Searching among single layers for a chosen ionisation energy

Here 10 single layers are screened for an ionisation energy of 6.19 eV, within 0.09 eV. The ionisation energy of each candidate is computed separately with HSE06 in VASP. Before these calculations, all structures were relaxed with PBE. The band gap of each candidate is known from earlier calculations. The following table lists these values.

| candidate | band gap (eV) |
|---|---|
| Hf2Se3S | 1.4 |
| BN | 5.6 |
| NbCoS4 | 1.2 |
| Pt3Se4S2 | 2.1 |
| SbI3 | 2.8 |
| ZnSnI4 | 2.4 |
| ZnHgCl4 | 3.8 |
| TiCl3 | 2.6 |
| ScCl3 | 5.5 |
| Ta2NiS5 | 0.3 |

The choice of candidates rests on earlier results for single layers. In these, the ionisation energy is mostly higher where the band gap is larger. The first calculation is for ZnHgCl4. It yields an ionisation energy of 8.40 eV. The result is above the target. The next candidate, Ta2NiS5, has a smaller band gap of 0.3 eV and gives 5.72 eV. A straight line through the last two results puts the target at a band gap of about 0.9 eV. Of the crystals left, NbCoS4 comes nearest (1.2 eV) and gives 6.11 eV. With this result, the target of 6.19 eV is met within the tolerance. The crystal sought has thus been found.